Adjusting pressure to reach a target mean nearest-neighbour distance in Ti2SnPb3O9 (Cmmm)

This search looks for the pressure that brings the mean nearest-neighbour distance of Ti2SnPb3O9 (Cmmm) to 2.0892 Å within 0.0005 Å. All runs use r2SCAN in VASP. The available settings are 0, 1.5, 3 and 4.5 GPa, and runs at settings in between are not possible.

Starting at 3 GPa, the calculation gives 2.0929 Å.

So far the result is too high. It is known that pressure usually brings the atoms closer together. Following this, the search moves to 4.5 GPa and obtains 2.0893 Å.

Here the result falls within the tolerance around the target 2.0892 Å, and the search ends.